At which strain along [010] under uniaxial stress does the volume per atom of TaNb2CO2 (Cm) come to 11.47 Å³, within 0.01 Å³? Calculations with PBE in VASP are used to answer this. Only the following settings can be computed: 0, +0.5, +1 and +1.5 %.

The initial run is at 0 %. It gives 11.39 Å³. The next run uses +1 % and gives 11.44 Å³. It was chosen because the value so far is too low and stretching a crystal usually gives it more volume. The linear estimate from the last two runs is about +1.60 %. The closest setting that can be run is +1.5 %, and it gives 11.47 Å³. This is within the tolerance, and the search ends here.